### Search over pressure for a chosen band gap of MgSiO3 (R-3)

I want the pressure that brings the band gap of MgSiO3 (R-3) to 10.189 eV, within 0.040 eV, and I find it through GLLB-SC calculations in GPAW. I took the structures from an earlier relaxation with PBEsol. Only the following settings can be used for a run: 0, 3, 6, 9 and 12 GPa.

The first run, at 0 GPa, gives 9.817 eV.

Run one was made at the extreme setting and fell short of the target. With the remaining settings all on one side, 3 GPa came next. Its result was 10.019 eV.

From the last two runs, a linear estimate gives roughly 5.5 GPa. I use 6 GPa, as close as the settings allow, and get 10.205 eV.

That is within the tolerance, so the search stops here.

The following table gives the complete sequence of runs, in the order I ran them.

| pressure (GPa) | band gap (eV) |
|---|---|
| 0 | 9.817 |
| 3 | 10.019 |
| 6 | 10.205 |